Finding the biaxial strain in the (001) plane that gives AlB2N3 (P-4m2) the wanted volume per atom

The question here is what biaxial strain in the (001) plane brings the volume per atom of AlB2N3 (P-4m2) to 7.401 Å³, to within 0.008 Å³. Calculations with PBEsol in VASP 6.6.1 answer it. Calculations were possible at 0, +0.5, +1 and +1.5 %, and at no other settings.

At +1 % the result is 7.354 Å³.

The value so far is too low. Since stretching a crystal usually gives it more volume, the next run goes to +1.5 %, which gives 7.405 Å³.

This one is inside the tolerance, and the search ends with two runs.